### Locating the pressure at which HfN (rock salt) attains a given density

The pressure at which the density of HfN (rock salt) attains 14.04 g/cm³, within 0.02 g/cm³, was located by means of CHGNet 0.3.0 calculations in the chgnet package. Runs are available at 0, 2, 4, 6 and 8 GPa and at no other settings.

An initial calculation at 2 GPa returned 13.86 g/cm³.

The current result was too low, and given that pressure raises the density, the appropriate next setting was 4 GPa. This run returned 13.95 g/cm³.

A straight line through the last two points reaches the target at about 6.0 GPa. The nearest available setting is 6 GPa, which gave 14.05 g/cm³.

The result is within the tolerance, and no further runs were needed. In total the search took three runs.

All of the runs discussed so far are collected in the following table, in the sequence in which they were performed.

```
pressure (GPa)  density (g/cm³)
2                         13.86
4                         13.95
6                         14.05
```